## AlAs (zinc blende): the thickness of a film with (110) faces that gives the wanted band gap

The aim is a band gap of 1.90 eV for AlAs (zinc blende), within 0.05 eV. The thickness of a film with (110) faces required is searched for with PBEsol in SIESTA. No settings other than 4, 8, 12 and 16.1 Å were considered in the runs.

The first calculation, at 12 Å, results in 0.94 eV.

Too low a value is obtained, so a second run is made at 16.1 Å to establish the direction. The result is 0.93 eV.

The direction was wrong, so the setting is changed to 8 Å, on the opposite side. At 8 Å, 1.08 eV is obtained.

The change was in the right direction but too small. A run further on, at 4 Å, gives 1.93 eV.

This is within the tolerance, and the search is ended.

All runs described above are listed below in the order in which they were made.

\begin{tabular}{lr}
\hline
thickness (Å) & band gap (eV) \\
\hline
12 & 0.94 \\
16.1 & 0.93 \\
8 & 1.08 \\
4 & 1.93 \\
\hline
\end{tabular}